Finding the pressure at which the density of Cd3Te2Se (I-4m2) is 6.2 g/cm³, within 0.1 g/cm³, took several MACE-MPA-0+D3(BJ) calculations in MACE 0.3.16, which I describe below. Bear in mind that the calculations can be set up at 0, 1.5, 3 and 4.5 GPa and at no other settings.

My starting point was 1.5 GPa, and the result there was 5.8 g/cm³. The value so far was too low, and since pressure raises the density, the next setting had to lie on the side that corrects this. I chose 3 GPa, which gave 6.0 g/cm³. A linear estimate from the last two runs gives roughly 4.5 GPa, and since 4.5 GPa is the nearest available setting, I ran that and obtained 6.2 g/cm³. Since this lies within the tolerance, the search was complete after three runs.